## Adjusting pressure to reach a set lattice parameter c for Ca2TiMnO6 (P4/mmm)

The aim is to find the pressure at which the lattice parameter c of Ca2TiMnO6 (P4/mmm) comes to 7.41 Å, within 0.01 Å, using LDA calculations in VASP. Calculations can be carried out only at the following settings: 0, 4, 8 and 12 GPa.

The search starts at 12 GPa, which gives 7.33 Å. Physically, pressure usually shortens the lattice parameters. The value so far being too low, the next run uses 8 GPa and produces 7.37 Å. Using a straight line through the last two runs, the estimate is about 4.0 GPa. The nearest setting, 4 GPa, yields 7.41 Å. The search is complete, since this value is within the tolerance.